For SrTiSnPbO6 (I-4), we want to find the biaxial strain in the (100) plane at which the effective hole mass comes to 1.292 mₑ, within 0.008 mₑ. We answer this with calculations using LDA in VASP 6.6.1. We cannot choose any setting we like here. The only ones we can run are -0.75, 0, +0.75 and +1.5 %.

The search starts at −0.75 %, where the result is 1.332 mₑ. A value that is too high at an extreme setting narrows the search a good deal: only the settings on one side are left. Following this, we move on to +0.75 %. The calculation gives 1.220 mₑ. A straight line through the last two runs reaches the target at about −0.21 %. The nearest setting available is 0 %, and it gives 1.287 mₑ. This is close enough to the target of 1.292 mₑ, so the search ends after three runs.

The following table gathers the runs we have just walked through, from first to last.

```
strain (%)  hole mass (mₑ)
−0.75                1.332
0.75                 1.220
0                    1.287
```